Calculations with PBE in VASP 6.6.1 are used to locate the biaxial strain in the (001) plane at which the volume per atom of HfSi2O6 (C2) reaches 16.00 Å³ to within 0.03 Å³. Runs are limited to -0.8, 0, +0.8 and +1.6 %, and no intermediate settings are available.

A first calculation is made at 0 % and gives 16.20 Å³. So far the value is too high. It is known that stretching a crystal usually gives it more volume. The search therefore moves to -0.8 %, which gives 15.99 Å³. The target value is thus reached within the tolerance, and the search ends at this point.